The question is which of 13 crystals of space group R3m has an elastic constant C11 of 237.97 GPa, within 10.00 GPa. The elastic constant C11 is calculated with SevenNet-0 in SevenNet 0.13.0, one candidate at a time. Values of the volume per atom from earlier calculations are available for all candidates and are shown below.

| candidate | volume per atom (Å³) |
|---|---|
| In2CS | 20.919 |
| Cu3AgPt | 14.180 |
| SiSnC2 | 13.517 |
| TaWCN | 11.020 |
| Ga2In3Sb2As3 | 29.791 |
| HfMoCN | 11.035 |
| In5SbAs2P2 | 29.564 |
| Ti4CrFe2Co | 13.217 |
| Ti4CrFe2Cu | 13.454 |
| TiTaSiC | 13.421 |
| TaSi7C8 | 10.898 |
| Hf2Nb2CrN5 | 10.931 |
| Zn2Cd2SeS3 | 23.998 |

The choice is guided by earlier results for crystals of space group R3m, in which the elastic constant C11 mostly falls as the volume per atom rises.

The search opens with Ga2In3Sb2As3, for which the result is 61.78 GPa.

Since the result lies below the target, the next candidate should have a smaller volume per atom. The crystal In2CS, with 20.919 Å³, gives 141.21 GPa.

To bring the result up, a crystal with a smaller volume per atom is needed, and Cu3AgPt, with a volume per atom of 14.180 Å³, gives 234.46 GPa.

With this the result falls inside the tolerance, which identifies the crystal that was looked for.